The task is to find the strain along [0001] under uniaxial stress at which AlBSbP (P3m1) has a volume per atom of 19.521 Å³, within 0.020 Å³. The runs use PBEsol+SOC in VASP 6.6.1. Only the following settings are available: 0, +0.8, +1.6 and +2.4 %.

The first run, at 0 %, gives 19.340 Å³. Next step: +1.6 %, chosen because the value is too low and stretching a crystal usually gives it more volume. This run gives 19.563 Å³. With the target between the results at 0 % and +1.6 %, a setting in between, +0.8 %, gives 19.451 Å³. Final answer: none of the settings works. The results for +0.8 % and +1.6 %, two neighbouring settings, bracket the target of 19.521 Å³, but both lie outside the tolerance. The best is +1.6 %, with 19.563 Å³. Linear interpolation reaches the target at roughly +1.30 %.